The question was which of these 12 films with (100) faces has an ionisation energy of 4.0 eV, give or take 0.1 eV. I ran the candidates one by one with HSE06 in the unnamed plane-wave code. The table lists the band gap of every candidate. These values come from earlier calculations.

```
candidate        crystal structure    film  band gap (eV)
Sr2MgSb2(100)               Cmc2_1   4.7 Å            1.0
ZnP2(100)                   Pna2_1  18.4 Å            2.1
Cd2SiSnP4(100)                 I-4   5.8 Å            1.4
SrCu2SiS4(100)               I-42m   6.1 Å            2.5
Ba2SrS3(100)                  Immm  11.0 Å            2.7
TaZn2N3(100)                Cmc2_1   9.7 Å            3.5
Mg2ZnSe2S(100)              Cmc2_1  12.3 Å            3.6
Sr2TiO4(100)                I4/mmm   7.7 Å            3.7
Pb3O4(100)                    Pbam   6.8 Å            2.7
ZnCd4Te4Se(100)              I-4m2   9.0 Å            2.1
LaZnPO(100)                 P4/nmm   8.0 Å            2.0
Ca2SnO4(100)                  Pbam  14.3 Å            3.1
```

Among films with (100) faces, a larger band gap mostly goes with a higher ionisation energy. That guides the choice here.

I started with Cd2SiSnP4(100), which gave 5.0 eV. The result was above the target. So I went to a smaller band gap and chose Sr2MgSb2(100) (1.0 eV). That gave 4.0 eV. That matches 4.0 eV within the tolerance. This is the one. It took two runs.